Selecting from crystals that contain lead by longitudinal speed of sound

Exercise: which of 13 crystals that contain lead has a longitudinal speed of sound of 5.114 km/s, within 0.090 km/s? The longitudinal speed of sound is calculated one candidate at a time with PBE in the unnamed code.

The candidates and their known mean atomic masses:

| candidate | mean atomic mass (u) |
|---|---|
| BaSrPb2O6 (Cmmm) | 73.53 |
| Sn2PbTe2Se (P3m1) | 129.80 |
| Pb3Te2S (P-3m1) | 151.48 |
| SnPb3Se2S2 (Pmmm) | 120.30 |
| MoPb2 (P6_222) | 170.12 |
| CaZr2PbO6 (Cmmm) | 52.57 |
| PbSe (rock salt) | 143.09 |
| TaAlPb2O6 (Amm2) | 71.83 |
| SnPb2S3 (P-3m1) | 104.88 |
| Ca3PbF8 (P4/mmm) | 39.95 |
| HfPbO3 (cubic perovskite) | 86.74 |
| HfTi2PbO6 (P4/mmm) | 57.74 |
| Zn3PbTe2SeS (Cm) | 96.20 |

Earlier results for crystals that contain lead show that those with a higher mean atomic mass mostly have a lower longitudinal speed of sound. This guides the choice of the next candidate.

Start with Pb3Te2S. The result is 3.123 km/s.

This is too low, so a crystal with a lower mean atomic mass is tried next: BaSrPb2O6, whose mean atomic mass is 73.53 u. It gives 4.695 km/s.

The line through the two most recent results reaches the target near a mean atomic mass of 52.75 u. We take CaZr2PbO6 (52.57 u) and obtain 6.427 km/s.

A straight line through the last two results puts the target at a mean atomic mass of about 68.46 u. Of the remaining candidates, TaAlPb2O6 comes nearest (71.83 u). It gives 4.833 km/s.

Linear estimate from the last two points: a mean atomic mass of about 68.43 u. The closest remaining candidate is HfTi2PbO6, at 57.74 u, which gives 5.025 km/s.

This is the required crystal. The search took five runs.